**The biaxial strain in the (001) plane required for a target volume per atom of AlPS4 (P-42c)**

The task is to find the biaxial strain in the (001) plane at which AlPS4 (P-42c) has a volume per atom of 24.406 Å³, within 0.020 Å³, using PET-MAD-S 1.6+D3(BJ) in UPET. Calculations are available only at the following settings: 0, +0.8, +1.6 and +2.4 %.

At 0 %, the first run yields 24.177 Å³. The value so far is too low. Since stretching a crystal usually gives it more volume, the next run uses +0.8 %, which gives 24.310 Å³. A straight line through the two latest runs gives about +1.38 %. Rounded to the nearest setting, +1.6 %, the run yields 24.395 Å³. This is within the tolerance, which ends the search after three runs.